# Searching among crystals of space group Cmmm for a crystal with a prescribed formation energy

The aim of this numerical experiment is to find, among 12 crystals of space group Cmmm, one whose formation energy is −1.3938 eV/atom within 0.0600 eV/atom. The formation energy is calculated with HSE06 in the unnamed code, one candidate at a time. The starting point is the mean nearest-neighbour distance of the candidates, taken from earlier calculations and given in the following table.

\begin{tabular}{lr}
\hline
candidate & mean nearest-neighbour distance (Å) \\
\hline
SrZn2O3 & 2.04 \\
Zr3VC4 & 2.23 \\
TaWMo4 & 2.73 \\
TaNbMo4 & 2.73 \\
HfTaMo4 & 2.73 \\
TiTaMo4 & 2.70 \\
Ba3Co & 3.00 \\
CuRuMo2 & 2.67 \\
Ba3Ni & 3.09 \\
SrCd2O3 & 2.22 \\
TaNbAl10Pt4 & 2.60 \\
IrWO4 & 1.96 \\
\hline
\end{tabular}

Since earlier results for crystals of space group Cmmm show a higher formation energy mostly accompanying a larger mean nearest-neighbour distance, this relation serves as a guide in the search. For CuRuMo2, with which the search opens, the result is 0.2131 eV/atom. This is too high, so the next candidate should have a smaller mean nearest-neighbour distance. We choose IrWO4, whose mean nearest-neighbour distance is 1.96 Å, and obtain −1.3772 eV/atom. This crystal thus meets the target within the tolerance, which concludes the search after two runs.